To identify which of 11 crystals that contain bromine reaches an effective hole mass of 0.64 mₑ within 0.08 mₑ, the effective hole mass is calculated candidate by candidate with r2SCAN+D3(BJ) as implemented in GPAW 26.7.0.

Earlier calculations provide the minimum direct gap for each candidate, as summarized below.

```
candidate     structure  minimum direct gap (eV)
HBr              Cmc2_1                    5.252
NaBr          rock salt                    5.084
ZnCdBr2Cl2           Cm                    3.980
BiBr               C2/m                    0.968
BiBr3              C2/m                    3.049
SbSBr              Pnma                    2.119
MgZnBrN             R3m                    1.804
CsSnI2Br         P4/mmm                    0.358
CuBr        zinc blende                    0.903
GeBr4             P-43m                    2.742
PBr2                P-1                    2.280
```

For crystals that contain bromine, it is known from earlier results that the effective hole mass is mostly larger where the minimum direct gap is larger. This relation served as a guide in the search. The search is begun with CsSnI2Br, giving 0.04 mₑ. The result lies below the target. Accordingly, MgZnBrN, whose minimum direct gap of 1.804 eV is larger, is calculated next and gives 0.67 mₑ. This crystal is therefore the one that was sought, and the search was concluded after two runs.